The target is a substitution energy of 1.5 eV, with a tolerance of 0.2 eV, among 10 tin-doped crystals. Each candidate is calculated separately with PBEsol in VASP 6.6.1.

The distance to the site's neighbours of each candidate is already known from earlier calculations:

| candidate | crystal structure | defect | mean distance to neighbours (Å) |
|---|---|---|---|
| Ga5As4P | R3m | Sn-doped, cell of 30 atoms | 2.5615 |
| BiFeO3 | R3c | Sn-doped, cell of 30 atoms | 2.1422 |
| InHg | R-3m | Sn-doped, +2.4% biaxial strain in the (0001) plane, cell of 32 atoms | 3.0248 |
| Si3Ge3N8 | Pm | Sn-doped, cell of 28 atoms | 1.9821 |
| GaN | Cmc2_1 | Sn-doped, −1.2% biaxial strain in the (11-20) plane, cell of 32 atoms | 2.0799 |
| Zn | fcc | Sn-doped, cell of 27 atoms | 2.8267 |
| TiN | rock salt | Sn-doped, cell of 32 atoms | 2.1438 |
| Ga3InCu4O8 | P2/m | Sn-doped, cell of 32 atoms | 2.1223 |
| Ga3AsPN | P3m1 | Sn-doped, cell of 24 atoms | 2.5538 |
| ScRuBi2O6 | R3 | Sn-doped, cell of 30 atoms | 2.4643 |

Among tin-doped crystals, a larger distance to the site's neighbours has mostly gone with a lower substitution energy in earlier results, so the next candidate is chosen accordingly.

For Sn-doped Ga3InCu4O8, the first candidate, the result is 1.8 eV. To bring the value down, the next candidate has a larger distance to the site's neighbours: Sn-doped TiN (2.1438 Å). The result is 6.6 eV. Sn-doped TiN broke the rule of thumb and moved the result away from the target, so more than the distance to the site's neighbours is involved. The search continues. To bring the value down, the next candidate has a larger distance to the site's neighbours: Sn-doped Zn (2.8267 Å). The result is 0.6 eV. To bring the value up, the next candidate has a smaller distance to the site's neighbours: Sn-doped Ga5As4P (2.5615 Å). The result is 1.5 eV. That result is within the tolerance of the target, so this is the crystal the search was after.